Which pressure brings the lattice parameter a of H4C8N (P-1) to 3.60 Å, within 0.01 Å? r2SCAN+D3(BJ) calculations in the unnamed code are made at several settings to find out. The available settings are limited to 0, 0.5, 1, 1.5 and 2 GPa.

The first run, at 0 GPa, gives 3.76 Å. It is known that pressure usually shortens the lattice parameters. The value so far being too high, 0.5 GPa was chosen next and gave 3.69 Å.

A straight line through the last two runs reaches the target at about 1.14 GPa. The nearest available setting, 1 GPa, gives 3.64 Å. By a straight line through the two latest values, the target lies at about 1.40 GPa. At 1.5 GPa, the nearest setting, the result is 3.60 Å. The value is close enough to the target, so no further run is needed. The search took four runs.